We search 9 crystals that contain nickel for one with a longitudinal speed of sound of 3.9 km/s, within 0.1 km/s. One candidate at a time is calculated with MACE-MPA-0 in MACE.

Each candidate's volume per atom is known from earlier calculations. The values are:

```
candidate    structure  volume per atom (Å³)
Ni7Pd            Fm-3m                11.561
Ni2AuSn         P4/mmm                14.845
Ni3Ge       Cu3Au type                11.435
LaNi4Pd           Cmmm                15.374
ScNi4Pt           Cmmm                13.852
HfTi2NiSi4          Pm                14.621
Ni2AgSn           Pmm2                14.970
Fe3NiB4           Imm2                 7.796
NiCuAgSn        Pmn2_1                15.393
```

For crystals that contain nickel, earlier results give a useful rule: when the volume per atom is larger, the longitudinal speed of sound is mostly lower. The choice below follows this rule. We start with Ni2AgSn, which gives 4.1 km/s. The value exceeds the target, so a crystal with a larger volume per atom comes next. For LaNi4Pd, with 15.374 Å³, the result is 4.7 km/s. Against the expected tendency, LaNi4Pd moved the result away from the target. The volume per atom alone does not determine the outcome. The search goes on. To lower the result, we choose a larger volume per atom. The candidate NiCuAgSn (15.393 Å³) gives 3.8 km/s. This matches the target of 3.9 km/s within the tolerance, so this crystal is the one we are looking for.